**Matching the bulk modulus to a target across crystals with the antifluorite structure**

Task: among 9 crystals with the antifluorite structure, find one with a bulk modulus of 10 GPa ± 1 GPa. Each candidate is calculated separately with PET-OMAD-S in UPET 0.3.1. Table: volume per atom of each candidate, from earlier calculations.

```
candidate  volume per atom (Å³)
Ca2Ge                     29.98
K2Pt                      34.88
K2Se                      36.76
K2S                       32.88
Ga2Pt                     17.28
K2Te                      44.17
K2O                       21.16
Na2Se                     26.00
Mg2Ge                     21.43
```

The volume per atom serves as a guide here, since earlier results for crystals with the antifluorite structure show that a larger volume per atom mostly comes with a lower bulk modulus. K2O comes first and gives 31 GPa. Since that is too high, Na2Se, with a larger volume per atom of 26.00 Å³, is next. Result: 23 GPa. A straight line through the last two results puts the target at a volume per atom of about 33.87 Å³. Nearest among the rest is K2S (32.88 Å³), which gives 19 GPa. Above the target. Next is K2Pt, whose volume per atom is larger at 34.88 Å³, with a result of 10 GPa. The crystal fits the target 10 GPa. The search is finished.